Here the question is which of 12 films that contain nitrogen reaches a band gap of 0.715 eV, within 0.090 eV. The candidates are calculated with PBEsol in Quantum ESPRESSO, one at a time. Each candidate's mean nearest-neighbour distance has been calculated before, and the values are summarised below.

```
candidate      crystal structure    film  mean nearest-neighbour distance (Å)
La2BiN(100)               P4/nmm   9.5 Å                               2.5122
ZrHf3N4(010)                C2/m   8.0 Å                               2.1596
TiN(10-10)             NiAs type  10.1 Å                               2.0592
ScGaN2(11-20)               P3m1   5.0 Å                               1.9288
ZrTi3N4(110)              P4/mmm   8.6 Å                               2.0364
VN(11-20)                WC type   6.8 Å                               1.9662
Li3N(11-20)               P6/mmm  12.6 Å                               1.9469
GaAlN2(010)               Pmc2_1  16.3 Å                               1.8814
Sc3Al2N5(110)             I4/mmm   8.7 Å                               2.0682
AlGaInN3(001)               P2_1   4.9 Å                               1.8688
TiMoN(110)                  Imma   7.4 Å                               1.9789
Si2N2O(010)               Cmc2_1  11.0 Å                               1.6544
```

Since earlier results for films that contain nitrogen show that a larger mean nearest-neighbour distance mostly goes with a smaller band gap, we can use the mean nearest-neighbour distance to guide the choice.

First we calculate La2BiN(100) and obtain 0.465 eV. That is too low, so the next candidate should have a smaller mean nearest-neighbour distance: ZrHf3N4(010), at 2.1596 Å. It gives 0.000 eV. The result for ZrHf3N4(010) moved away from the target, against the rule of thumb. So the mean nearest-neighbour distance is not all that counts. The search continues. As the value falls short of the target, a crystal with a smaller mean nearest-neighbour distance is chosen next. This is ZrTi3N4(110), at 2.0364 Å, and the result is 0.000 eV. Below the target: a smaller mean nearest-neighbour distance is needed, and GaAlN2(010), at 1.8814 Å, gives 2.365 eV. A straight line through the last two results puts the target at a mean nearest-neighbour distance of about 1.9895 Å. Of the remaining candidates, TiMoN(110) comes nearest, with 1.9789 Å, and gives 0.000 eV. A linear estimate from the two most recent results suggests a mean nearest-neighbour distance of roughly 1.9494 Å. The closest candidate left is Li3N(11-20), at 1.9469 Å, which yields 0.735 eV. This matches the target within the tolerance, so this crystal is the one we were looking for.